## Determination of the share of P replaced by As at which GaAlP2 (P-4m2) attains a prescribed lattice parameter c

The following question is considered: at which share of P replaced by As is a lattice parameter c of 5.61 Å obtained for GaAlP2 (P-4m2), within 0.01 Å? It is answered by calculations with PET-MAD-S 1.6 in UPET 0.3.1. The settings open to calculation are restricted to 0, 25, 50, 75 and 100 %.

A first calculation is made at 25 %, giving 5.51 Å. The result lies below the target, and one run does not indicate the direction of change. A second run is therefore made at 75 %, giving 5.61 Å. With this result the target of 5.61 Å is reached within the tolerance, and the search is ended.